Selecting from crystals that contain oxygen by minimum direct gap

The aim is to find, among 13 crystals that contain oxygen, one with a minimum direct gap of 6.33 eV (tolerance 0.20 eV). Each candidate is calculated in turn with r2SCAN+D4 in VASP 6.6.1. The geometries come from an earlier PBE+D3(BJ) relaxation. Listed below is the mean atomic mass of each candidate, already known:

\begin{tabular}{lrr}
\hline
candidate & structure & mean atomic mass (u) \\
\hline
LiIO4 & I4\_1/a & 33 \\
AuSO3 & P2\_1/m & 55 \\
Na2Tl2Br2O & I4/mmm & 90 \\
CaCdH4O4 & P2/m & 22 \\
ZnAl2SiO6 & P-3m1 & 24 \\
Bi2SeO2 & R-3m & 106 \\
Bi2SO2 & R-3m & 96 \\
SI2O6 & C2/c & 42 \\
H2O & I4\_1/amd & 6 \\
BiClO & Pnma & 87 \\
AlOF & Pmmn & 21 \\
SrH4O3 & Pmc2\_1 & 17 \\
AgSO3 & P2\_1/m & 38 \\
\hline
\end{tabular}

Earlier results for crystals that contain oxygen show that those with a higher mean atomic mass mostly have a smaller minimum direct gap, which guides the choice.

The search begins with AgSO3, at 1.77 eV. Since the value is too low, we pick H2O with its lower mean atomic mass (6 u) and obtain 6.28 eV. That is within tolerance. This crystal is the one looked for, and the search ends.